## Searching crystals that contain sulfur for a target band gap

The runs below search 10 crystals that contain sulfur for one with a band gap of 1.5 eV, within 0.1 eV. Candidates are taken in turn, and each is calculated with MS1 in VASP 6.6.1. The geometries come from an earlier relaxation with HSE06 and were kept as they were for the present calculations. Each candidate's mean atomic mass was already known, and these values are collected below.

```
candidate     structure  mean atomic mass (u)
AlCu2BS4            I-4                    37
BeAg2SiS4            P1                    48
GaCuS2            I-42d                    49
TiCu2HgS4         I-42m                    63
Zn2Hg2SeS3          R3m                    88
Mg2Zn2SeS3          R3m                    44
Na2HgSnTe2S2       Fmm2                    86
BeAg2SiS4           I-4                    48
Zn2Cd2SeS3          R3m                    66
BeAg2SiS4            C2                    48
```

In earlier results for crystals that contain sulfur, a smaller band gap mostly appears together with a higher mean atomic mass, and the search used this relation to decide which candidates to calculate.

The search begins with Zn2Hg2SeS3, and the calculation gives 0.5 eV. To bring the value up, the search turns to Zn2Cd2SeS3, which has a lower mean atomic mass of 66 u. Its result is 1.6 eV. This crystal is the one that was looked for, and the search stopped here.